We want to find the biaxial strain in the (001) plane at which AlB2PN2 (I-4m2) has a Debye temperature of 1110 K, within 2 K. The runs are done with PBEsol in Quantum ESPRESSO 7.5. Keep in mind that calculations are available only at -2.4, -1.2, 0, +1.2 and +2.4 %, so the answer has to be one of these settings.

The calculation at 0 % comes out at 1124 K. Since the result lies above the target and a single run shows no trend, we add a run at +1.2 %. It gives 1111 K. This is within the tolerance, so the search stops here.